The aim was a band gap of 2.19 eV for AlAgSe2 (I-42d), within 0.01 eV, by varying the biaxial strain in the (110) plane. Calculations used HSE06@PBE in GPAW. The structures used here had been relaxed with PBE. Only -3, -1.5, 0, +1.5 and +3 % are available as settings for the runs.

A first calculation at 0 % yields 2.11 eV. The value is too low, and one run does not show which way to go. A run at −1.5 % gives 2.15 eV. The linear estimate is −3.0 %. The nearest setting we can use is −3 %. It gives 2.19 eV. This meets the target within the tolerance. The search required three runs.